The target is a density of 5.9 g/cm³ for SrLuCuS3 (Cmcm), within 0.1 g/cm³. We calculate with PET-OMAD-S in UPET to locate the biaxial strain in the (001) plane that gives it. Runs are available at -1.5, 0, +1.5 and +3 % and at no other setting.

A first calculation at 0 % gives 5.7 g/cm³. The value so far is too low. Since stretching a crystal usually lowers its density, the search moves to -1.5 %, which gives 5.9 g/cm³. The value is close enough to the target, so the search concludes after two runs.